The pressure that brings the mean nearest-neighbour distance of ZrSi2O6 (C222) to 1.6309 Å ± 0.0010 Å is sought, using rigid-ion Morse in LAMMPS. Runs are possible only at 0, 1.5, 3, 4.5 and 6 GPa.

A first calculation at 0 GPa yields 1.6466 Å. The value is too high. Since pressure usually brings the atoms closer together, the next run uses 3 GPa, which gives 1.6356 Å. A linear estimate from the last two runs puts the target at about 4.3 GPa. The run at 4.5 GPa, the closest setting, gives 1.6305 Å. The result lies within the tolerance, and no further runs are needed.